Search among 16 crystals that contain hafnium for an electron–phonon coupling constant of 0.59 within 0.02, calculating one candidate at a time with PBEsol in the unnamed code.

The table gives the Drude plasma energy of each candidate, taken from earlier calculations.

| candidate | Drude plasma energy (eV) |
|---|---|
| ZrHf2CN2 (P-3m1) | 7.31 |
| Hf2C (R-3m) | 4.13 |
| HfH2 (I4/mmm) | 4.05 |
| Hf2PC (P-3m1) | 3.67 |
| HfTaV2Ge2 (P4mm) | 3.60 |
| HfTiN2 (R3m) | 4.51 |
| ZrHfC (R3m) | 3.96 |
| HfTi2C3 (I4/mmm) | 2.86 |
| Hf2TiC3 (I4/mmm) | 3.17 |
| HfMoSi (Ima2) | 2.29 |
| Hf2TiC2N (P-3m1) | 5.16 |
| HfTiSi2 (P4/mmm) | 2.32 |
| ZrHf2CN2 (Imm2) | 7.07 |
| Hf2GaC (R-3m) | 4.47 |
| Hf2C (CdI2 type) | 3.83 |
| HfTi2N3 (P-3m1) | 6.79 |

Among crystals that contain hafnium, a higher Drude plasma energy has mostly gone with a larger electron–phonon coupling constant in earlier results. The choice follows this.

Beginning with Hf2TiC2N, the result is 0.28.

The result is too low, so ZrHf2CN2 (Imm2) follows, its Drude plasma energy higher at 7.07 eV. Result 0.51.

The value lies below the target, and a candidate with a higher Drude plasma energy is taken: ZrHf2CN2 (P-3m1) (7.31 eV), which gives 0.58.

That meets the target. The search ends with this crystal after three runs.